Calculations with PBE in the unnamed code determine the thickness of a film with (010) faces at which the band gap of Ca2PbO4 (Pbam) comes to 1.527 eV, within 0.006 eV. Calculations are available only at 5, 9.9, 14.9 and 19.8 Å.

A first run at 9.9 Å yields 1.618 eV. Too high. One run gives no direction, so a second is made at 19.8 Å: 1.527 eV. The target 1.527 eV is met within the tolerance, which ends the search after two runs.